Crystals of space group Pmmm that contain silicon screened for density of states near the Fermi level

Among 12 crystals of space group Pmmm that contain silicon, one with a density of states near the Fermi level of 0.52 states/eV per atom (tolerance 0.01 states/eV per atom) is sought. Each candidate is calculated in turn at the PBE level in SIESTA 5.4.2. The calculations were performed on structures previously relaxed with PBEsol. For all candidates the mean atomic mass is available in advance:

\begin{tabular}{lr}
\hline
candidate & mean atomic mass (u) \\
\hline
Ti3NbSi4 & 44 \\
HfTi2NbSi4 & 60 \\
NbVSi2 & 50 \\
ZrHfV2Si4 & 60 \\
NbNiSi2 & 52 \\
ZrHfTa2Si4 & 93 \\
Ti3TaSi4 & 55 \\
ZrTi3Si4 & 43 \\
ZrHf3Si4 & 92 \\
ZrHfNb2Si4 & 71 \\
ZrNbMo2Si4 & 61 \\
Zr2TiNbSi4 & 54 \\
\hline
\end{tabular}

For crystals of space group Pmmm that contain silicon, earlier results indicate that a higher mean atomic mass mostly goes with a lower density of states near the Fermi level. The next candidate is chosen on this basis.

For Ti3TaSi4, the first candidate, the calculated density of states near the Fermi level is 0.59 states/eV per atom.

The result exceeds the target. The next candidate has a higher mean atomic mass: ZrHfNb2Si4 (71 u), which gives 0.50 states/eV per atom.

From a straight line through the two most recent results, the target lies at a mean atomic mass of about 67 u. The next run is therefore ZrNbMo2Si4 (mean atomic mass 61 u), giving 0.57 states/eV per atom.

The search terminates here, after three runs, with no crystal found. The current results, read against the search rule, indicate a mean atomic mass between 61 u and 71 u for the wanted crystal. No remaining candidate has a mean atomic mass within these limits. The closest computed value was 0.50 states/eV per atom, for ZrHfNb2Si4.